The density of NaTiBrN (R3m) is to reach 4.424 g/cm³, within 0.010 g/cm³, by choice of the biaxial strain in the (0001) plane. Runs use PBEsol in GPAW 26.7.0. No settings other than -1.5, 0, +1.5 and +3 % are available for runs.

At 0 % the result is 4.325 g/cm³.

The value so far is too low. Since stretching a crystal usually lowers its density, the next run uses -1.5 %, which gives 4.427 g/cm³.

This meets the target within the tolerance. The search ends after two runs.

Exactly 4.424 g/cm³ lies at about -1.46 %, by interpolation between runs.